## Target band gap of ThS2 (Pnma): determination of the thickness of a film with (001) faces

At which thickness of a film with (001) faces does the band gap of ThS2 (Pnma) reach 2.98 eV, within 0.07 eV? Calculations with PBEsol in the unnamed plane-wave code answer this. Calculations are available only at 4.3, 8.6, 12.8 and 17.1 Å.

At 17.1 Å, the first result is 1.24 eV.

Since the first run, at an extreme setting, came out too low, only the settings on one side remain. Setting 8.6 Å follows and gives 2.84 eV.

The change went the right way but not far enough. At 4.3 Å, further on, the result is 3.02 eV.

The target of 2.98 eV is met at 4.3 Å with 3.02 eV, after three runs.